A screen of crystals of four elements by band gap

We looked for a crystal among 10 crystals of four elements whose band gap is 2.10 eV, with a tolerance of 0.09 eV. Each candidate was calculated in turn with PBEsol in CP2K.

Here are the formation energies of all the candidates, as found in earlier calculations.

| candidate | structure | formation energy (eV/atom) |
|---|---|---|
| HfTiRu2N2 | Pm | −0.7306 |
| Ba3ZnP2O | P4/mmm | −1.2412 |
| YNbPb2O6 | P4/mmm | −2.1753 |
| AgAu4PdSn2 | R3m | −0.0590 |
| Pd3Pt3Si2Ge | P-6 | −0.6539 |
| Al2In2SbP3 | Amm2 | −0.2769 |
| La4Zr2HfO12 | R-3 | −3.5407 |
| Ba2SrTi3O9 | P3m1 | −3.2262 |
| Ga4BSb3As2 | R3m | −0.0002 |
| VW2Si3Ge3 | I4mm | −0.2150 |

To pick candidates, we used a trend from earlier results for crystals of four elements. There, a higher formation energy mostly comes with a smaller band gap.

We started with Ba3ZnP2O, which gives 0.34 eV.

That falls short of the target. Moving to a lower formation energy, we tried Ba2SrTi3O9 at −3.2262 eV/atom, which gives 2.13 eV.

This matches 2.10 eV within the tolerance, so the search is over.